At which strain along [001] under uniaxial stress does the mean nearest-neighbour distance of Ti5MoN6 (C2/m) come to 2.0881 Å, within 0.0007 Å? This is determined here with r2SCAN calculations carried out in VASP 6.6.1. Runs can be carried out only at -3.6, -2.4, -1.2 and 0 %, so the answer has to be found among these settings.

At 0 %, the first run gives a value of 2.0968 Å. So far the value is too high. Since stretching a crystal usually moves its atoms apart, the next setting should lie on the side that corrects this, and −1.2 % was chosen. It gave 2.0928 Å. A straight line through the last two results reaches the target at about −2.6 %. The nearest available setting is −2.4 %, which gives 2.0883 Å. This is close enough to the target to end the search, which took three runs in total.